A search among crystals that contain carbon for a given effective electron mass

An effective electron mass of 0.57 mₑ, within 0.01 mₑ, is sought among 9 crystals that contain carbon, calculating the candidates one by one with r2SCAN in VASP 6.6.1.

The following table gives, for each candidate, the minimum direct gap obtained in earlier calculations.

```
candidate          minimum direct gap (eV)
TiSi4C5 (Imm2)                        1.53
CuTeCN (P6_3mc)                       1.55
AgC2N3 (Cmcm)                         3.51
GeC (zinc blende)                     3.69
RbSrCO3F (P-6m2)                      4.76
Ga4CO4 (Cmc2_1)                       3.20
Si14GeC (P-4m2)                       0.30
Si3C2O10 (C2)                         6.92
B2TeC (I-42d)                         0.55
```

Since earlier results for crystals that contain carbon mostly pair a larger minimum direct gap with a larger effective electron mass, the search is steered accordingly.

1. Starting with Si14GeC, the result is 0.31 mₑ.
2. The result is too low, which points to a larger minimum direct gap. The next candidate is therefore GeC, with a minimum direct gap of 3.69 eV, and it gives 0.32 mₑ.
3. This result is too low, so a crystal with a larger minimum direct gap is taken next: Si3C2O10, with a minimum direct gap of 6.92 eV. It gives 0.65 mₑ.
4. Since the result is too high, RbSrCO3F is taken next, with its smaller minimum direct gap of 4.76 eV. It gives 0.57 mₑ.

This crystal matches the target, and the search ends here.